The aim is the pressure that brings the density of KLiTa2O6 (R3) to 7.2 g/cm³ within 0.1 g/cm³. The calculations use PBEsol in VASP. Calculations are available only at 0, 3, 6 and 9 GPa.

A first run at 0 GPa returns 6.8 g/cm³.

The value so far is too low. Since pressure raises the density, the next run used 6 GPa, which gave 7.2 g/cm³. The result meets the target of 7.2 g/cm³ within the tolerance, ending the search after two runs.